The aim is to find the pressure at which the lattice parameter a of K2SeBr6 (Fm-3m) equals 10.1472 Å to within 0.0200 Å. Calculations were performed with r2SCAN in GPAW. The computed settings are restricted to 0, 1, 2 and 3 GPa.

At 0 GPa, the first calculation yields 10.4789 Å. It is known that pressure usually shortens the lattice parameters. As the value so far is too high, the next run used 1 GPa and yielded 10.2953 Å. A straight line through the last two runs reaches the target at about 1.8 GPa. The nearest available setting is 2 GPa, which gives 10.1597 Å. With 10.1597 Å at 2 GPa, the target of 10.1472 Å is reached. The search took three runs.